Reaching a chosen density in Cd (hcp) by adjusting the biaxial strain in the (0001) plane

At which biaxial strain in the (0001) plane does Cd (hcp) attain a density of 9.63 g/cm³, within 0.03 g/cm³? PBEsol calculations in SIESTA address this. We considered exclusively the values -4.5, -3, -1.5 and 0 %.

We start at -1.5 % and obtain 9.21 g/cm³.
The value so far is too low. Since stretching a crystal usually lowers its density, the next run uses -4.5 % and gives 9.63 g/cm³.
Agreement with the target of 9.63 g/cm³ is within the tolerance, which concludes the search after two runs.